### Finding a target change in volume per atom among mercury-doped crystals that contain phosphorus

We search among 8 mercury-doped crystals that contain phosphorus for one with a change in volume per atom of 1.107 %. A difference of 0.200 % is allowed. Each candidate is calculated in turn with r2SCAN in VASP 6.6.1. Earlier calculations give the distance to the site's neighbours of each candidate. The table below lists them.

```
candidate   crystal structure                      defect  mean distance to neighbours (Å)
Al6GaSbP6                 R3m  Hg-doped, cell of 42 atoms                            2.642
CdP2                   Pna2_1  Hg-doped, cell of 24 atoms                            2.590
GaAlP2                    R3m  Hg-doped, cell of 32 atoms                            2.517
AlIn4As3P2                R3m  Hg-doped, cell of 30 atoms                            2.609
BPS4                      I-4  Hg-doped, cell of 30 atoms                            2.475
GaBPN                  Pmn2_1  Hg-doped, cell of 32 atoms                            2.218
Al5B2P7                  Imm2  Hg-doped, cell of 28 atoms                            2.499
AlGaAsP                  Pmm2  Hg-doped, cell of 32 atoms                            2.552
```

The distance to the site's neighbours helps us here. In earlier results for mercury-doped crystals that contain phosphorus, crystals with a larger distance to the site's neighbours mostly had a smaller change in volume per atom.

The search begins with Hg-doped Al6GaSbP6, which gives 0.325 %. The result is too low. A crystal with a smaller distance to the site's neighbours should help. We choose Hg-doped AlIn4As3P2, at 2.609 Å, and get -0.197 %. This goes against our guide. The result for Hg-doped AlIn4As3P2 is further from the target. Clearly the distance to the site's neighbours does not decide everything. The search goes on. With the result too low, the search moves to Hg-doped AlGaAsP, whose distance to the site's neighbours of 2.552 Å is smaller, and obtains 1.193 %. This is the crystal we want. It took three runs to find it.